At which biaxial strain in the (110) plane does the density of TiRu (CsCl type) come to 8.32 g/cm³, within 0.01 g/cm³? I settle this with SevenNet-l3i5 calculations in SevenNet. The set of settings I can compute is fixed to -1.6, -0.8, 0, +0.8 and +1.6 %, and no other setting can be checked.

I start at 0 %. The result is 8.43 g/cm³.

The result so far is too high. Since stretching a crystal usually lowers its density, I move to +1.6 %, which gives 8.32 g/cm³. This is close enough to 8.32 g/cm³, so no further run is needed.